**Tuning the net spin moment per atom of CoRh (R-3m) through the pressure**

For CoRh (R-3m), I determine with PBEsol calculations in SIESTA the pressure at which the net spin moment per atom comes to 1.10 μB within 0.01 μB. Calculations were feasible at 0, 4, 8 and 12 GPa and at no other setting.

The initial run at 12 GPa gives a value of 0.93 μB. I began at an extreme of the setting range and obtained a value below the target. That left settings on one side only, and I continued with 4 GPa, which yielded 1.05 μB.

A linear estimate from the last two points gives about 0.7 GPa. I therefore run at 0 GPa, the nearest available setting, and get 1.10 μB. This matches the target of 1.10 μB within the tolerance, so I stopped the search after three runs.